Volume per atom of SiO2 (P3_121) as a function of share of Si replaced by Ti

The question is at which share of Si replaced by Ti the volume per atom of SiO2 (P3_121) comes to 17.6 Å³ to within 0.3 Å³. It is answered by calculations with PBEsol in VASP 6.6.1. Only the settings 0, 33.3, 66.7 and 100 % are available for the calculations.

Run 1, at 0 %, gives 12.9 Å³. Since the result at the extreme setting was already too low, the search continues on the one remaining side with 66.7 %, which gives 17.6 Å³. This meets the target of 17.6 Å³: at 66.7 % the result is 17.6 Å³, after two runs in all.